The search covered 9 crystals of space group Cm, and the aim was a maximum zone-centre phonon frequency without LO shift of 188.64 cm⁻¹, within 20.00 cm⁻¹. The maximum zone-centre phonon frequency without LO shift was obtained for each candidate in turn with PET-OMAD-S+D3(BJ) in UPET.

The mean atomic mass of each candidate was already known and is listed in the following table.

| candidate | mean atomic mass (u) |
|---|---|
| KYCd2Cl8 | 53.04 |
| YSc2AlN4 | 32.73 |
| ScAlIn2N4 | 44.70 |
| GeSnBi4Se8 | 118.50 |
| Al5InP6 | 36.30 |
| InB7N8 | 18.91 |
| YSc2Al2N5 | 30.28 |
| WMoO4 | 57.30 |
| Si5PbC6 | 34.97 |

In choosing among the candidates, use was made of earlier results for crystals of space group Cm: those with a higher mean atomic mass had mostly shown a lower maximum zone-centre phonon frequency without LO shift.

A first calculation, for ScAlIn2N4, gave a maximum zone-centre phonon frequency without LO shift of 656.46 cm⁻¹. As the value was above the target, WMoO4 was calculated next, having a higher mean atomic mass, 57.30 u. It gave 697.66 cm⁻¹. The calculation for WMoO4 went against the rule of thumb and led away from the target. Evidently more than the mean atomic mass mattered. The search went on. As the value was above the target, GeSnBi4Se8 was calculated next, having a higher mean atomic mass, 118.50 u. It gave 195.62 cm⁻¹. With this, the crystal in question had been found, and the search concluded.